Calculations with PBE+D3(BJ) in GPAW were used to establish at which pressure the density of states near the Fermi level of AuBiSe2 (P3m1) comes to 0.276 states/eV per atom, with a tolerance of 0.008 states/eV per atom. The geometries were taken from an earlier relaxation with PBEsol. Runs can be carried out at 0, 2, 4 and 8 GPa and at no other settings.

At 0 GPa, the first calculation yielded 0.257 states/eV per atom.

A value that was too low was obtained with the first run, which used an extreme setting. Settings on one side only are left to be tried. 2 GPa was run next and yielded 0.276 states/eV per atom.

With this result inside the tolerance, the search was concluded after two runs.